At what biaxial strain in the (0001) plane does the volume per atom of SiSn3O8 (R-3) come to 10.25 Å³, within 0.02 Å³? To answer this, we carried out PBEsol calculations with VASP. Runs could be performed only at 0, +0.8, +1.6 and +2.4 %.

At 0 %, the first calculation yields 10.12 Å³.

Our value is too low. We know that stretching a crystal usually gives it more volume, so the next setting to try is +0.8 %, and it yields 10.24 Å³.

That result lies within the tolerance, so the search stops after two runs.